Finding the strain along [1-100] under uniaxial stress at which HgCdSe2 (P3m1) reaches a set mean nearest-neighbour distance

This search finds the strain along [1-100] under uniaxial stress that gives HgCdSe2 (P3m1) a mean nearest-neighbour distance of 2.6943 Å, within 0.0005 Å. Each run is a PET-OMat-S calculation in UPET 0.3.1. Only the settings -1.5, -0.75, 0, +0.75 and +1.5 % can be computed.

The search starts at 0 %, which gives 2.6981 Å. It is known that stretching a crystal usually moves its atoms apart. The value so far is too high, so the search continues with -1.5 %, which yields 2.6903 Å. A straight line through the last two runs reaches the target at about -0.73 %. The nearest available setting, -0.75 %, gives 2.6941 Å. The value falls within the tolerance, and no further runs are needed.